Which of 9 crystals with the zinc-blende structure has a bulk modulus of 197 GPa, to within 4 GPa? Each candidate is calculated in turn with SevenNet-l3i5 in SevenNet.

For reference, the table below lists the mean nearest-neighbour distance of every candidate from previous calculations.

| candidate | mean nearest-neighbour distance (Å) |
|---|---|
| HfC | 2.1836 |
| GaAs | 2.4911 |
| CdSe | 2.6890 |
| AlAs | 2.4832 |
| SiC | 1.8966 |
| GaP | 2.3839 |
| InAs | 2.6811 |
| GeSn | 2.6583 |
| BAs | 2.0871 |

For crystals with the zinc-blende structure, previous results suggest that the bulk modulus is mostly lower when the mean nearest-neighbour distance is larger, and the candidates are chosen with this in mind.

GaP is tried first and gives 73 GPa.

The value is below the target. The next candidate has a smaller mean nearest-neighbour distance: BAs, at 2.0871 Å, which gives 126 GPa.

This is too low, so a crystal with a smaller mean nearest-neighbour distance is tried next: SiC, whose mean nearest-neighbour distance is 1.8966 Å. It gives 196 GPa.

This is the crystal that matches 197 GPa, so the search finishes here.